Calculations with r2SCAN in VASP 6.6.1 are used to find a pressure for AlAg (Cmmm). At that setting, the lattice parameter b should equal 4.8511 Å within 0.0100 Å. Calculations are available only at the following settings: 0, 2.5, 5 and 10 GPa.

At 2.5 GPa, the starting point, the value is 4.9860 Å. So far the result is too high. It is known that pressure usually shortens the lattice parameters. The search therefore moves to 5 GPa. The value there is 4.9350 Å. A linear estimate from the last two results points to about 9.1 GPa. We take the closest setting, 10 GPa, and obtain 4.8469 Å. The result is close enough to 4.8511 Å. The search is complete after three runs.